Ionisation energy across films that contain tin: finding a crystal with a set value

Among 14 films that contain tin, we search for one with an ionisation energy of 5.67 eV within 0.10 eV, calculating each candidate separately with LAK in VASP 6.6.1. Before these calculations, all structures were relaxed with a different method, r2SCAN.

Here are the candidates together with their band gap, taken from earlier calculations.

| candidate | crystal structure | film | band gap (eV) |
|---|---|---|---|
| Si2Ge3Sn(010) | Imm2 | 18.2 Å, H-capped | 1.0 |
| Ge2SnTe2Se(11-20) | P3m1 | 8.4 Å | 0.9 |
| PtSnSe(001) | P2_13 | 9.5 Å | 0.7 |
| GeSnTeSe(11-20) | R3m | 8.4 Å | 1.0 |
| Ge2SnO6(001) | C2/c | 10.6 Å | 1.9 |
| SnSeS(110) | Imma | 5.3 Å | 1.5 |
| SnSe(001) | rock salt | 6.0 Å | 1.4 |
| Sn4PbTe4Se(100) | I4/mmm | 8.8 Å | 0.6 |
| SnSiO4(010) | Cmmm | 6.4 Å | 2.5 |
| SnPbTe2(110) | P4/mmm | 12.7 Å | 0.7 |
| Sn2TeSe(11-20) | R-3m | 4.3 Å | 1.2 |
| HfSnO4(100) | Cmmm | 6.8 Å | 2.4 |
| SrSnTe2(001) | – | 13 Å, Sn at the surface | 0.9 |
| SnO2(001) | Pbcn | 10.5 Å | 1.2 |

Earlier results for films that contain tin show that those with a larger band gap mostly have a higher ionisation energy. This guides the choice of the next candidate.

A first calculation on SnPbTe2(110) returns 4.09 eV. Too low, then. Next is SnSeS(110), whose band gap of 1.5 eV is larger, and it yields 5.98 eV. By a straight line through the two latest results, the target lies near a band gap of 1.4 eV. Trying SnSe(001) (1.4 eV) gives 4.27 eV. Taken together, the results so far and the rule that guided the search place the wanted crystal at a band gap between 1.4 eV and 1.5 eV. None of the untried candidates falls in that interval, so the search ends here without a match. The closest result was that of SnSeS(110), at 5.98 eV.